The question is at which share of Cu replaced by Al the mean nearest-neighbour distance of Cu (fcc) reaches 2.78 Å, within 0.02 Å. I answer it with PET-OMAD-S calculations in UPET. Only the following settings can be run: 0, 25, 50, 75 and 100 %.

The first run, at 0 %, gives 2.52 Å. I began at one end of the available settings. The value was too low, so the only settings left to try were on one side, and I continued with 50 %. It gave 2.60 Å.

Closer, but still short of the target. Going further, to 75 %, gives 2.75 Å. That step went the right way but not far enough, so I moved on to 100 %. It gives 2.84 Å. I found no setting that works. 75 % and 100 % are adjacent settings whose results bracket 2.78 Å, yet both miss it by more than the tolerance. The nearer one is 75 %, at 2.75 Å. Linear interpolation puts the target at roughly 83 %.